The task is to find, among 9 crystals that contain cadmium, one with a bulk modulus of 63.53 GPa, within 2.00 GPa. Candidates are calculated one by one with PBEsol in VASP 6.6.1. From earlier calculations, the volume per atom is known for every candidate. It is listed below.

```
candidate     structure  volume per atom (Å³)
GaInCdSiAs4         I-4                 24.52
Li2CdIr           F-43m                 15.13
LiAlCd2Te4        I-42m                 31.84
SrCd2SbP           P3m1                 26.36
RbKCd2F6          Fm-3m                 17.15
Cd4Te3S           P-43m                 31.66
LiCdN            P2_1/c                 13.35
CdPt3        Cu3Au type                 15.77
MgCdSe2           P-4m2                 27.15
```

Earlier data on crystals that contain cadmium help here. Those with a larger volume per atom tend to have a lower bulk modulus. So the volume per atom points to the next candidate.

The search begins with Cd4Te3S, whose bulk modulus is 45.82 GPa. The value falls short. The choice moves to a smaller volume per atom: MgCdSe2, at 27.15 Å³. It gives 49.88 GPa. Too low. Next comes a crystal with a smaller volume per atom, GaInCdSiAs4 (24.52 Å³). Result: 64.41 GPa. The result is within the tolerance. The search ends with this crystal.